I search for the biaxial strain in the (001) plane at which the mean nearest-neighbour distance of NbIr2BiS8 (Pmn2_1) comes to 2.422 Å, accepting a deviation of 0.001 Å. Each run is a PBE+D3(BJ) calculation in the unnamed plane-wave code. I can only carry out calculations at -2, -1, 0, +1 and +2 % and at no other setting.

A first run at 0 % yields 2.417 Å. With the value too low, I use the fact that stretching a crystal usually moves its atoms apart and pick +2 % next. This gives 2.425 Å. I draw a straight line through the last two results. It meets the target near +1.3 %, so I run at +1 %, the closest setting, and get 2.422 Å. The result lies within the tolerance, and I end the search.